## Finding the pressure that gives CsF (rock salt) a chosen volume per atom

The question is which pressure brings the volume per atom of CsF (rock salt) to 25.646 Å³ within 0.200 Å³. It is answered by runs with r2SCAN in GPAW. Runs are possible only at 0, 1, 2, 3 and 4 GPa.

A first calculation at 0 GPa yields 27.393 Å³.

So far the value is too high. It is known that pressure lowers the volume per atom. This points to 2 GPa as the next setting. The result is 25.612 Å³.

This is within the tolerance of the target. The search ends with two runs in total.

The runs, interpolated, place exactly 25.646 Å³ near 1.96 GPa.